We seek the biaxial strain in the (0001) plane for which the calculated mean nearest-neighbour distance of BiFeO3 (R3c) equals 2.0229 Å within 0.0006 Å. All runs use PBEsol in VASP 6.6.1. Only the settings 0, +0.75, +1.5 and +2.25 % can be computed.

The search starts at +1.5 %. The result there is 2.0188 Å.

So far the value is too low. It is known that stretching a crystal usually moves its atoms apart. The search therefore moves to +2.25 %, with the result 2.0228 Å.

The result lies within the tolerance of the target value, and the search stops after two runs.